Here there are 11 films that contain arsenic, and the goal is the one whose electron affinity comes to 4.80 eV, within 0.05 eV. Each candidate is calculated separately with PBEsol+D3(BJ), using GPAW. Before any of this, the structures had been relaxed with a different method, r2SCAN. Here is the band gap for each candidate, taken from earlier calculations:

```
candidate           crystal structure    film  band gap (eV)
Al3As2P(100)                    I-4m2   4.0 Å            2.0
In3As2P(100)                    I-4m2   8.5 Å            0.9
Ga5As3P2(100)                    Imm2   3.9 Å            1.7
InAs(11-20)                  wurtzite   6.4 Å            1.0
AlGaInAs3(10-10)               P6_3mc  10.6 Å            0.8
Al3GaIn2As3P3(010)                 Cm  12.1 Å            1.1
Ga2AsN(11-20)                    P3m1   3.6 Å            2.1
Ga5As4P(100)                     Imm2   6.0 Å            0.3
Ga2AsP(11-20)                     R3m   7.8 Å            1.1
Ga3Sb2As(100)                   I-4m2   8.5 Å            0.5
Ga6As5P(010)                       Cm   6.0 Å            0.3
```

For films that contain arsenic, earlier results show that the band gap and the electron affinity mostly move in opposite directions, with a larger band gap going along with a smaller electron affinity, and that guides the search.

1. The first calculation is for AlGaInAs3(10-10), and the result is 4.05 eV.
2. We're below the target, so we pick Ga5As4P(100), whose band gap of 0.3 eV is smaller. That gives 4.79 eV.

So the search stops here, since this crystal is the one we were after, found after two runs.